Target volume per atom among crystals that contain nitrogen

The question is which of 12 crystals that contain nitrogen reaches a volume per atom of 27.82 Å³, within 0.40 Å³. I compute the candidates one by one with PBE+D3(BJ) in VASP 6.6.1.

Each candidate's mean atomic mass is known beforehand and appears below.

| candidate | structure | mean atomic mass (u) |
|---|---|---|
| CaMgHN | I4_1md | 20 |
| Ga3AlN4 | P-6m2 | 37 |
| Ga3Se3N | P-62m | 66 |
| ScAl2N3 | P-3m1 | 23 |
| Ga2B3SbN4 | R3m | 35 |
| Al2BAsN4 | Cm | 24 |
| Sc2AlB3N6 | P-6 | 19 |
| Ge3N4 | P6_3/m | 39 |
| CaScH2N | P-6m2 | 20 |
| ScB5N6 | P3m1 | 15 |
| ScAl2B3N6 | Amm2 | 18 |
| AlAgNCl | R3m | 46 |

My choice was guided by earlier results for crystals that contain nitrogen. In these, a higher mean atomic mass mostly comes with a larger volume per atom.

My first calculation is for CaMgHN and gives 12.99 Å³. The last result falls short, so I turn to Ga3Se3N, whose mean atomic mass of 66 u is higher. This gives 27.96 Å³. It matches the target of 27.82 Å³, so the search ends with this crystal.